We want to find the pressure at which AlBN2 (P-62m) has a band gap of 3.470 eV, within 0.030 eV. The runs are done with HSE06@PBE, using GPAW 26.7.0. Before these calculations, the structures had been relaxed with a different method, rev-vdW-DF2. We should keep in mind that runs can only be made at the following settings: 0, 1, 2 and 4 GPa.

Starting at 0 GPa, we find 3.816 eV. With the first run at one end of the range and its value too high, there is only one direction left to search. 1 GPa comes next and yields 3.637 eV. If we draw a straight line through the last two points, it meets the target near 1.9 GPa. We take 2 GPa, the closest setting we have, and obtain 3.481 eV. This is within the tolerance, and the search is complete after three runs.